Searching among crystals that contain niobium for a given volume per atom

Our search covers 11 crystals that contain niobium. The target is a volume per atom of 15.57 Å³ with a tolerance of 0.30 Å³. Each step is one calculation with PBEsol in GPAW.

The mean atomic mass is already known for every candidate. It is listed below.

| candidate | structure | mean atomic mass (u) |
|---|---|---|
| Ta2NbSi6 | C222 | 69 |
| Nb2Ge2BiSb | P4mm | 110 |
| Hf2Nb2Si3Ge | Pm | 87 |
| MgNb3 | Pm-3n | 76 |
| Ba2YNbO6 | Fm-3m | 55 |
| K2NbBiO6 | Fm-3m | 48 |
| Ti3Nb3Al2C4 | P-3m1 | 44 |
| NbWC | R3m | 96 |
| NbP2 | I4/mmm | 52 |
| Hf3Ti2NbN6 | Amm2 | 67 |
| Nb2CN | P-3m1 | 53 |

In earlier results for crystals that contain niobium, crystals with a higher mean atomic mass mostly show a larger volume per atom. The choice of candidate follows this trend. The first candidate is Nb2CN, which gives 10.63 Å³. Too low. To bring the value up, we move to a higher mean atomic mass. The next candidate is NbWC with 96 u, and it gives 12.98 Å³. That is too low, so next we pick a crystal with a higher mean atomic mass: Nb2Ge2BiSb, at 110 u. It gives 19.23 Å³. In all, three runs were made, and none produced the crystal we were after. The rule that steered the search, read together with these results, places the wanted mean atomic mass between 96 u and 110 u. No untried candidate has a value there. The closest was NbWC, at 12.98 Å³.